Picking from crystals that contain sulfur by bulk modulus

Which of these 11 crystals that contain sulfur reaches a bulk modulus of 21 GPa within 3 GPa? Running them in turn with MACE-MPA-0+D3(BJ) in MACE. The table lists the formation energy for each candidate. These values come from earlier calculations.

```
candidate      structure  formation energy (eV/atom)
Hg3SeS2             P3m1                      -0.198
Mg2In2Te2S3        P-3m1                      -0.848
Mg4HfTiS8         P222_1                      -1.504
Ga9In3TeSe2S9       P31m                      -0.617
Zr3Hf3SN6O2           Cm                      -2.072
Al3GaS6               R3                      -1.028
In2SeS              P3m1                      -0.549
As4S3O3               C2                      -0.681
In2SeS               P-1                      -0.554
Mg2ZnCd2S5          Imm2                      -1.039
Li2SnS3           Cmc2_1                      -1.013
```

For crystals that contain sulfur, a higher formation energy mostly goes with a lower bulk modulus. That is from earlier results. We use it to pick the next candidate.

1. Run 1 is Mg2In2Te2S3. Its bulk modulus comes out at 34 GPa.
2. Too high. Next comes As4S3O3, whose formation energy is higher at -0.681 eV/atom. Its result is 22 GPa.

The crystal we looked for is found. The search ends.